The question here is the biaxial strain in the (110) plane at which the density of LaCo2SiGe (I4mm) comes to 7.41 g/cm³, within 0.01 g/cm³. It is answered by calculations with PBEsol in CP2K 2026.2. Calculations can be done at -2.25, -1.5, -0.75 and 0 % and at no other setting.

A first calculation at 0 % yields 7.28 g/cm³. It is known that stretching a crystal usually lowers its density. With the current value too low, the search continues at -0.75 %, which yields 7.34 g/cm³. By a linear estimate from the last two runs, the target lies at about -1.63 %. The next run is at -1.5 %, the nearest available setting, and gives 7.41 g/cm³. This is within the tolerance, and the search ends.